### Tuning the mean nearest-neighbour distance of Ga3InSeS3 (P3m1) by biaxial strain in the (0001) plane

Ga3InSeS3 (P3m1), mean nearest-neighbour distance. Want 2.4406 Å, within 0.0010 Å. Will scan biaxial strain in the (0001) plane. PBE+D3(BJ) calculations in VASP. Settings are limited to -0.8, 0, +0.8 and +1.6 %. Other values cannot be run.

Run 1, at 0 %, gives 2.4256 Å.

Value too low at this point. Stretching a crystal usually moves its atoms apart, so we try +1.6 % next. The run gives 2.4412 Å.

This meets the target of 2.4406 Å. Done after two runs.